Computational screening of crystals that contain sodium by formation energy

Which of 11 crystals that contain sodium has a formation energy of −0.44 eV/atom, within 0.07 eV/atom? We calculate formation energy for one candidate at a time, at the PBEsol level with VASP 6.6.1.

Previously calculated values of the volume per atom for all candidates are collected in the table that follows.

| candidate | structure | volume per atom (Å³) |
|---|---|---|
| Na4TeSeO6 | P3 | 14.84 |
| NaLaAu4O8 | I-4 | 13.39 |
| NaLaMg4Bi4 | P2/m | 30.07 |
| Na4HgAs2 | R-3m | 27.91 |
| Na2CaSe2 | Ibam | 29.58 |
| NaLi2Ga2 | I4/mmm | 20.67 |
| Na2CdSnSe3S | Cm | 29.18 |
| NaIn3P2Te2 | P-4m2 | 30.92 |
| NaLaTa2O6 | P4/mmm | 12.78 |
| NaTlH2O2 | Pm | 14.29 |
| Na2TiCrO6 | P4/mmm | 10.58 |

For crystals that contain sodium, earlier results show that a larger volume per atom mostly goes with a higher formation energy. This trend guides the choice of the next candidate. The first candidate, NaLaTa2O6, gives a formation energy of −2.85 eV/atom. Since the value is too low, NaIn3P2Te2 is tried next, having a larger volume per atom of 30.92 Å³. It yields −0.33 eV/atom. Linear estimation from the latest pair suggests a volume per atom near 30.13 Å³, so NaLaMg4Bi4 (30.07 Å³) is next, yielding −0.48 eV/atom. This crystal is the one sought, and the search ends after three runs.